A search among crystals that contain yttrium for a specified shear modulus

Which of 8 crystals that contain yttrium has a shear modulus of 24.14 GPa, within 1.00 GPa? The shear modulus is calculated for one candidate at a time with BEEF-vdW in VASP.

Values of the mean nearest-neighbour distance, known from earlier calculations, are listed for all candidates below.

| candidate | structure | mean nearest-neighbour distance (Å) |
|---|---|---|
| Y3AlO | Pm-3m | 2.564 |
| Y3ScO | Pm-3m | 2.642 |
| YGaO3 | cubic perovskite | 2.081 |
| Y3GaO | Pm-3m | 2.553 |
| Y3Al4Ni | Im-3m | 3.023 |
| BaYSe2F | P4/mmm | 2.724 |
| Y2Sc2O | P4/mmm | 2.530 |
| Y3InO | Pm-3m | 2.598 |

For crystals that contain yttrium, previous results indicate that the shear modulus is mostly lower where the mean nearest-neighbour distance is larger. The choice of candidates is guided accordingly.

1. The first result, for Y3InO, is 46.19 GPa.
2. The value lies above the target. Moving to a larger mean nearest-neighbour distance, the next choice is Y3ScO (mean nearest-neighbour distance: 2.642 Å), with the result 23.92 GPa.

Since the value is sufficiently close to the target of 24.14 GPa, this is the crystal that was being looked for. The search required two runs.